Sought here is the uniaxial strain along z at which SrTiO3 (cubic perovskite) attains an energy above the undeformed crystal of 5.1 meV/atom, within 0.7 meV/atom, as calculated with LDA in the unnamed plane-wave code. Calculations can only be run at -3, -2.4, -1.8, -1.2 and -0.6 %.

The first run, at -2.4 %, gives 8.5 meV/atom. So far the value is too high. Since the energy rises as the crystal is deformed further, the next setting lies on the side that corrects this, and -1.2 % gives 2.0 meV/atom.

At -1.8 %, between -2.4 % and -1.2 %, where the target is bracketed, the value is 4.7 meV/atom. With this, the search is complete after three runs.